Among 10 crystals of space group R3m, one with a band gap of 1.054 eV (tolerance 0.090 eV) is sought. Candidates are calculated one by one using PBEsol in CP2K. Structures used here come from an earlier relaxation with r2SCAN.

For guidance, the mean atomic mass of each candidate is known and tabulated here.

<table>
<tr><th>candidate</th><th>mean atomic mass (u)</th></tr>
<tr><td>NaAsNF</td><td>32.7</td></tr>
<tr><td>Si2GeN4</td><td>26.4</td></tr>
<tr><td>Al2In3P5</td><td>55.3</td></tr>
<tr><td>Al5B2P7</td><td>26.7</td></tr>
<tr><td>Al2In3As5</td><td>77.3</td></tr>
<tr><td>Al2In3N5</td><td>46.8</td></tr>
<tr><td>KNaNb2O6</td><td>34.4</td></tr>
<tr><td>Cs2SnBr3Cl3</td><td>81.2</td></tr>
<tr><td>NaAsBrN</td><td>48.0</td></tr>
<tr><td>CuAgPdSn</td><td>99.1</td></tr>
</table>

Guiding rule, from earlier results for crystals of space group R3m: the mean atomic mass and the band gap mostly move in opposite directions, so a higher mean atomic mass points to a smaller band gap.

NaAsBrN is calculated first and gives 0.924 eV.

Since the result is below target, Al2In3N5 is chosen for its lower mean atomic mass of 46.8 u. It gives 0.270 eV.

The result for Al2In3N5 moved away from the target, against the rule of thumb. Mean atomic mass is therefore not the only factor. The search continues. Since the result is below target, Al5B2P7 is chosen for its lower mean atomic mass of 26.7 u. It gives 1.028 eV.

The value agrees with 1.054 eV within tolerance, which identifies this crystal as the one being searched for.